## Which of the crystals that contain titanium has the minimum direct gap we want

Goal: find, among 10 crystals that contain titanium, a crystal with a minimum direct gap of 1.340 eV, within 0.080 eV. We run optB86b-vdW in VASP on one candidate at a time. Here is the mean nearest-neighbour distance of each candidate, from earlier calculations:

\begin{tabular}{lrr}
\hline
candidate & structure & mean nearest-neighbour distance (Å) \\
\hline
Sr2TiSnO6 & Pmm2 & 2.11 \\
TiSnCl6 & Fm-3m & 2.40 \\
Ca2TiSnO6 & Pmm2 & 2.02 \\
SrTiO3 & cubic perovskite & 2.12 \\
TiO2 & P6\_222 & 1.82 \\
TiO2 & P4\_2/mnm & 1.96 \\
TiPbSO2 & Amm2 & 2.13 \\
HfTi3O8 & Cmmm & 2.09 \\
ZrTiS6 & Pm & 2.30 \\
TiSnBr6 & Fm-3m & 2.56 \\
\hline
\end{tabular}

Earlier results for crystals that contain titanium show that those with a larger mean nearest-neighbour distance mostly have a smaller minimum direct gap. We can use that to guide the choice.

Our first calculation is for Sr2TiSnO6, and it gives 2.773 eV.

The value being too high, the search turns to TiSnCl6, which has a larger mean nearest-neighbour distance (2.40 Å). Its calculated value is 1.500 eV.

Since the result is above the target, we pick TiSnBr6 with its larger mean nearest-neighbour distance of 2.56 Å. That gives 1.291 eV.

That matches the target of 1.340 eV within the tolerance, so this crystal is the one we wanted.